Adjusting biaxial strain in the (0001) plane to reach a set band gap for CdS (wurtzite)

The aim is to find the biaxial strain in the (0001) plane at which the band gap of CdS (wurtzite) comes to 1.44 eV, within 0.01 eV, using r2SCAN calculations in VASP. The accessible settings are limited to 0, +1.5, +3 and +4.5 %, and no intermediate values can be run.

At 0 %, the first run gives 1.62 eV. With the first run at the end of the available range and its result too high, all remaining candidates lie on one side. +1.5 % is tried next and gives 1.58 eV. This moved toward the target without reaching it, so +3 % is tried next and gives 1.50 eV. Using a straight line through the last two runs, the estimate is about +4.1 %. The nearest setting, +4.5 %, yields 1.44 eV. This meets the target of 1.44 eV within the tolerance, and no further runs are needed after four runs.